**Searching among crystals of space group P-62m for a chosen formation energy**

Which of 13 crystals of space group P-62m reaches a formation energy of -3.290 eV/atom, within 0.100 eV/atom? We compute candidates one by one using PBE+U in VASP.

For guidance we list the known mean atomic mass of each candidate:

\begin{tabular}{lr}
\hline
candidate & mean atomic mass (u) \\
\hline
Eu2Zn6Ge3 & 83.1 \\
Ba3V3C2O12 & 39.0 \\
Ba2Eu3Ge7 & 103.2 \\
Gd3Mg8Zn6Cu & 62.3 \\
Gd2Zn3Be3Sb3 & 82.1 \\
EuCo2NiSn2 & 94.3 \\
Ca4Ni3F14 & 28.7 \\
Ba4Mn3F14 & 46.7 \\
SrEuP2 & 75.4 \\
Ba2Sr2Co3F14 & 42.5 \\
Sr4Fe3F14 & 37.3 \\
K3Nb3Co2O12 & 35.3 \\
Sr2Ca2Ni3F14 & 33.2 \\
\hline
\end{tabular}

For crystals of space group P-62m, earlier results link a higher mean atomic mass to a higher formation energy in most cases. That guides which candidate comes next.

1. We start with Ba3V3C2O12 and get -2.597 eV/atom.
2. That is too high, so we move to a crystal with a lower mean atomic mass: Ca4Ni3F14, at 28.7 u. It gives -3.358 eV/atom.

That settles it. This crystal is the one sought, found after two runs.